The task is to find the share of Cd replaced by Zn at which NaLaCd4P4 (P2/m) has a lattice parameter b of 4.13 Å, to within 0.01 Å. The calculations use PET-MAD-S 1.6 in UPET. The choice of settings is limited to 0, 25, 50, 75 and 100 %.

The search begins at 25 %, with a result of 4.25 Å. Too high, but a single point does not tell the direction. The second run, at 0 %, gives 4.33 Å. That step went in the wrong direction. A run at 75 %, on the opposite side, yields 4.14 Å. The deviation from the target of 4.13 Å is within the tolerance, so no further runs are needed.